**A chosen lattice parameter c for Rb4MoPbCl12 (R-3m), reached by varying the pressure**

At which pressure does the lattice parameter c of Rb4MoPbCl12 (R-3m) reach 34.2440 Å, within 0.1000 Å? Calculations with PBEsol in the unnamed plane-wave code should answer this. The choice is limited to 0, 1, 2 and 4 GPa. Settings in between can't be run.

At 0 GPa, the result is 34.9252 Å. We are too high at the moment. Since pressure usually shortens the lattice parameters, 2 GPa is the sensible next step. It comes out at 33.6979 Å. Going by a straight line through the last two results, the target should be near 1.1 GPa. At 1 GPa, the nearest setting, we get 34.2024 Å. That is within the tolerance, so the search stops here.